# Finding the biaxial strain in the (110) plane that gives Co (fcc) a chosen density

This entry seeks the biaxial strain in the (110) plane at which Co (fcc) has a density of 8.858 g/cm³. A deviation of 0.009 g/cm³ is accepted. The runs use MACE-MPA-0 in MACE. Each run must use one of the settings -0.5, 0, +0.5 and +1 %.

The first run, at 0 %, gives 8.977 g/cm³. The value so far is too high. It is known that stretching a crystal usually lowers its density. The next setting is chosen on the side this points to. That setting is +0.5 %. It gives 8.916 g/cm³. A straight line through the last two runs reaches the target at about +0.98 %. The nearest available setting is +1 %. It gives 8.854 g/cm³. This lies within the tolerance, and the search ends.